At which biaxial strain in the (001) plane does Nb (bcc) attain a c-axis Drude plasma energy of 9.424 eV, within 0.004 eV? PBE calculations in FLEUR address this. The structures used here come from relaxations with PBEsol. Within this study, simulations are restricted to -1.5, -0.75, +0.75 and +1.5 %.

A first calculation at −1.5 % returns 9.321 eV.

An initial calculation at the limit of the range gave a value below the target. Only settings in one direction are therefore left, and −0.75 % follows with 9.352 eV.

Following a straight line through the latest pair of runs points to roughly +0.99 %. The calculation at +0.75 % returns 9.424 eV.

The result agrees with the target of 9.424 eV within the tolerance, and the search is complete.